**Tuning the in-plane stress of TaVP2 (C2) by biaxial strain in the (001) plane**

The biaxial strain in the (001) plane at which the in-plane stress of TaVP2 (C2) equals 1.910 GPa within 0.400 GPa is sought. Calculations are carried out with r2SCAN in GPAW 26.7.0. Only the settings -1, -0.5, +0.5 and +1 % are available for runs.

The search is started at -1 %, where -4.581 GPa is found. So far the result is too low. It is known that more stretching needs more tensile stress. The search is therefore moved to -0.5 %, and -2.233 GPa is obtained.

The last two runs are joined by a straight line, which meets the target at roughly +0.38 %. A run at +0.5 %, the nearest available setting, yields 2.121 GPa. This is within the tolerance around the target of 1.910 GPa, and the search is ended after three runs.

The table below lists each run described above, in the order of execution.

| strain (%) | in-plane stress (GPa) |
|---|---|
| -1 | -4.581 |
| -0.5 | -2.233 |
| 0.5 | 2.121 |